We looked for the pressure at which the volume per atom of CoRuSi4 (R-3m) comes to 13.538 Å³, allowing a tolerance of 0.070 Å³. Each run used r2SCAN in VASP 6.6.1. Calculations are available only at the following settings: 0, 5, 10 and 20 GPa.

The first run, at 0 GPa, gives 13.662 Å³. The value so far is too high. Since pressure lowers the volume per atom, the next setting to try is 10 GPa, which gives 13.027 Å³. Because the target lies between what 0 GPa and 10 GPa gave, we chose 5 GPa, which sits between the two, and got 13.324 Å³. No setting reaches the target within the tolerance. The target of 13.538 Å³ lies between the results for 0 GPa and 5 GPa, which are neighbours, but neither is close enough. The nearer one is 0 GPa, with 13.662 Å³. A straight line between the two results would hit the target at about 1.8 GPa.